Adjusting biaxial strain in the (0001) plane to reach a target volume per atom for Ti2AlN (P6_3/mmc)

We sought the biaxial strain in the (0001) plane at which the volume per atom of Ti2AlN (P6_3/mmc) reaches 12.504 Å³, within 0.040 Å³, using WC calculations in Quantum ESPRESSO. Runs are available at -2.4, -1.2, 0, +1.2 and +2.4 % and at no other settings.

We began at 0 %, which yields 12.916 Å³. The current value is too high. As stretching a crystal usually gives it more volume, the appropriate next setting is -2.4 %, and this yields 12.488 Å³. This meets the target within the tolerance, and the search is therefore complete.